Which share of N replaced by C gives NbMoN2 (Pmm2) a lattice parameter a of 2.8597 Å? We accept results within 0.0010 Å. The calculations use SevenNet with SevenNet-l3i5. The available settings are 0, 6.25, 12.5 and 25 %. Runs at any other setting are not possible.

The first run, at 6.25 %, gives 2.8525 Å. The result is too low, and one run cannot tell us which way to move. At 25 % we get 2.8354 Å. The last step went the wrong way. So we go to the other side, to 0 %. It gives 2.8598 Å. It is within the tolerance. So three runs were enough to reach the target. Between the runs, the exact value 2.8597 Å lies at about 0.09 %.

All runs described above are listed here in order.

| share replaced (%) | a (Å) |
|---|---|
| 6.25 | 2.8525 |
| 25 | 2.8354 |
| 0 | 2.8598 |